Calculations with r2SCAN+D4 in the unnamed plane-wave code locate the share of Se replaced by Te at which the volume per atom of Bi2SeO2 (I4/mmm) comes to 20.10 Å³, accepting a deviation of 0.09 Å³. We compute this quantity only at 0, 25, 50, 75 and 100 %.

The search begins at 75 %, which yields 19.69 Å³.

This lies below the target, and one point cannot show how the value changes, so a second run follows at 100 %. It gives 20.09 Å³. We reach the target at 100 %, where the calculation gives 20.09 Å³.